**Selection of a crystal with a target formation energy from crystals that contain aluminium**

The target is a formation energy of -0.459 eV/atom, within 0.040 eV/atom, among 11 crystals that contain aluminium. The formation energy is obtained for one candidate at a time from PET-MAD-S 1.6 calculations in UPET. The known mean atomic masses of the candidates are listed in the table below.

| candidate | structure | mean atomic mass (u) |
|---|---|---|
| AlIn2BN4 | I-42m | 40.4 |
| Al2GaBP4 | P3m1 | 32.3 |
| AlSb | Pa-3 | 74.4 |
| AlW3C2 | P6_3/mmc | 100.4 |
| Al2GaInN4 | P-4m2 | 36.8 |
| AlGa2SbAs2 | Cm | 73.0 |
| YSc2Al3N6 | Cm | 28.7 |
| AlIn2SbP2 | Imm2 | 73.4 |
| Al5GaAs3P3 | Cm | 43.5 |
| AlIn2P3 | I-4m2 | 58.3 |
| AlGaBi2Sb4 | I-42m | 125.2 |

Earlier results for crystals that contain aluminium show that those with a higher mean atomic mass mostly have a higher formation energy. This guides the choice of candidates.

1. A first calculation for AlGa2SbAs2 yields -0.387 eV/atom.
2. Since the value is too high, a candidate with a lower mean atomic mass follows, namely AlIn2P3 with 58.3 u. The calculation gives -0.479 eV/atom.

The result matches the target of -0.459 eV/atom, so this is the crystal that was looked for.